### The strain along a shortest lattice vector under uniaxial stress at which Sb2S3 (single layer) reaches a target mean nearest-neighbour distance

The question here is which strain along a shortest lattice vector under uniaxial stress sets the mean nearest-neighbour distance of Sb2S3 (single layer) to 2.6886 Å, within 0.0008 Å, and we answer it with LDA calculations in CP2K 2026.2. The available settings are 0, +1.2, +2.4 and +4.8 %, and no others.

The search begins at +1.2 %, where the result is 2.6845 Å. This lies below the target, and a single run does not show which way to go, so we make a second run at +2.4 %, which gives 2.6806 Å. Drawing a straight line through the last two results, we expect the target at about -0.1 %. The nearest setting, 0 %, yields 2.6885 Å. With this value inside the tolerance, no further run is needed.